The aim is a mean nearest-neighbour distance of 1.8776 Å for Mg4SiSnO8 (F-43m), within 0.0008 Å. The biaxial strain in the (001) plane required is searched for with PBE in ABINIT. Calculations are available for -1.5, 0, +1.5 and +3 % only.

Starting at 0 %, a value of 1.8863 Å is obtained. It is known that stretching a crystal usually moves its atoms apart. As the current value is too high, −1.5 % is run next and gives 1.8771 Å.

With this, the tolerance is satisfied. In total, two runs were made. An interpolation between the runs gives about −1.42 % as the setting for exactly 1.8776 Å.